The mean nearest-neighbour distance of Ga2O3 (C2/m) is to be brought to 1.886 Å, within 0.002 Å. The required biaxial strain in the (001) plane is found by runs with GFN1-xTB, done in tblite 0.8.0. Available settings: -1.5, 0, +1.5 and +3 %. No other settings can be run.

First, 0 % is tried. It gives 1.881 Å.

The present value is too low. The side to search is set by a known relation: stretching a crystal usually moves its atoms apart. Accordingly +1.5 % is used. It yields 1.889 Å.

The target of 1.886 Å is bracketed by 0 % and +1.5 %. These settings are neighbours, so nothing lies between them. Neither result is within the tolerance. +1.5 % gives the closest value, 1.889 Å. The estimate from a straight line between the two is about +0.9 %.